The aim of this search is to find which of 14 crystals that contain nitrogen has an effective hole mass of 0.71 mₑ, within 0.02 mₑ. The effective hole mass is calculated with LDA in CP2K 2026.2 for one candidate at a time. The geometries were taken from an earlier relaxation with PBE. Earlier calculations provide the band gap of each candidate, and the table below summarises them.

<table>
<tr><th>candidate</th><th>band gap (eV)</th></tr>
<tr><td>Y2ScAl3N6 (Pmmm)</td><td>0.694</td></tr>
<tr><td>Y3Sc2InN6 (Cm)</td><td>0.547</td></tr>
<tr><td>YAl2BN4 (P3m1)</td><td>1.949</td></tr>
<tr><td>AlGa3In3BN8 (Cm)</td><td>0.695</td></tr>
<tr><td>Si3Ge3N8 (Pm)</td><td>3.225</td></tr>
<tr><td>Sc4AlGaN6 (C2)</td><td>0.662</td></tr>
<tr><td>SiGe5N8 (R-3m)</td><td>1.961</td></tr>
<tr><td>Ga6AsN5 (P31m)</td><td>0.737</td></tr>
<tr><td>YGa2N3 (P-3m1)</td><td>0.927</td></tr>
<tr><td>Sc7InN8 (C2/m)</td><td>0.347</td></tr>
<tr><td>SiGe5N8 (F-43m)</td><td>1.762</td></tr>
<tr><td>Al3GaIn4N8 (Cm)</td><td>0.730</td></tr>
<tr><td>Y2Sc2AlIn3N8 (P2)</td><td>1.044</td></tr>
<tr><td>Al5Ga2InN8 (P-42m)</td><td>2.421</td></tr>
</table>

The choice was guided by a trend seen in earlier results for crystals that contain nitrogen, namely that a larger band gap mostly comes with a larger effective hole mass.

For Y2Sc2AlIn3N8, the first candidate, the effective hole mass is 0.64 mₑ.

The value falls short of the target, and the search therefore moves to a larger band gap. For SiGe5N8 (F-43m), with a band gap of 1.762 eV, the result is 0.71 mₑ.

Since this lies within the tolerance, the crystal in question is the one sought, and the search stops after two runs.